**A hunt through sheets that contain indium for a given ionisation energy**

Which of 9 sheets that contain indium has an ionisation energy of 8.115 eV, within 0.100 eV? We calculate the ionisation energy for one candidate at a time, with HSE06@PBE in GPAW 26.7.0. A separate method, PBE+D3(BJ), was used earlier to relax the crystal structures. For each candidate, the band gap comes from earlier calculations. They are listed here.

```
candidate                        form  band gap (eV)
Ga2In2TeS3               single layer          1.891
Ga3In3Te2Se4             single layer          2.181
In2Sb2Te3Se3                 2 layers          0.727
InBr3                    single layer          4.027
InBrO                        2 layers          3.272
InTe          turned 180°, Te over In          1.467
In2S3                        3 layers          1.446
AlGaIn2Se6               single layer          1.920
InS                parallel, S over S          2.296
```

Among sheets that contain indium, a larger band gap mostly goes with a higher ionisation energy, according to earlier results. The search uses this to pick the next candidate.

First up is Ga3In3Te2Se4, with an ionisation energy of 5.946 eV. To bring the value up, we need a larger band gap. InBrO has 3.272 eV and gives 7.964 eV. Too low. InBr3 has a larger band gap, namely 4.027 eV, so it comes next. It gives 8.091 eV. So the search has found its crystal. It took three runs.